Which of 14 crystals of space group P-3m1 has a bulk modulus of 45.9 GPa, within 1.0 GPa? Candidates are calculated one at a time, using rVV10 in the unnamed code. Earlier calculations give the mean nearest-neighbour distance of each candidate:

```
candidate  mean nearest-neighbour distance (Å)
CdGe2Cl6                                 2.706
CdGe2I6                                  3.051
PtSn3Se8                                 2.732
MgGe2Br6                                 2.811
CdGe2Br6                                 2.851
ReTeSe                                   2.622
VCrTe4                                   2.733
SbTe                                     3.080
ZrSn3S8                                  2.614
Ge2Sb2Se5                                2.854
FeH2O2                                   1.211
TaNb3S8                                  2.499
Nb3SnS8                                  2.517
SnPb2I6                                  3.265
```

Among crystals of space group P-3m1, a larger mean nearest-neighbour distance mostly goes with a lower bulk modulus. Earlier results show this. The choice of candidate follows it.

The opening candidate, Nb3SnS8, yields 39.4 GPa. Too low. TaNb3S8, with a smaller mean nearest-neighbour distance of 2.499 Å, comes next. It yields 46.5 GPa. This is the crystal that was looked for. The search took two runs.